## Which share of Sb replaced by As gives LaSb (rock salt) the lattice parameter a we want?

The task is to find the share of Sb replaced by As at which LaSb (rock salt) has a lattice parameter a of 6.40 Å, within 0.02 Å, using PBEsol calculations in VASP 6.6.1. Here the choice is restricted: a run can be set up at 0, 25, 50, 75 and 100 %, but nowhere else.

Starting at 75 %, the calculation gives 6.20 Å. The value is below the target. With a single point the direction is unclear, so the next run is at 25 %, giving 6.37 Å. Heading the right way but not yet there, the next calculation goes on to 0 %. It returns 6.45 Å. The two neighbouring settings 0 % and 25 % straddle the target of 6.40 Å, but neither result is close enough to count. The smaller miss belongs to 25 %, with 6.37 Å. Joining the two results with a straight line puts the target at about 16 %.